**B2SbAs (R3m): strain along [0001] under uniaxial stress required for a given density**

For B2SbAs (R3m), which strain along [0001] under uniaxial stress gives a density of 5.916 g/cm³ within 0.010 g/cm³? Calculations with PBEsol in GPAW decide. The admissible settings are -3, -1.5, 0, +1.5 and +3 %, and no others.

The first run is at 0 % and gives 5.783 g/cm³. Result so far: too low. Known relation: stretching a crystal usually lowers its density. Next setting accordingly: −1.5 %. Value: 5.847 g/cm³. Estimate (straight line, last two runs): −3.1 %. Available setting closest to it: −3 %, with 5.911 g/cm³. This is within the tolerance, and the search ends.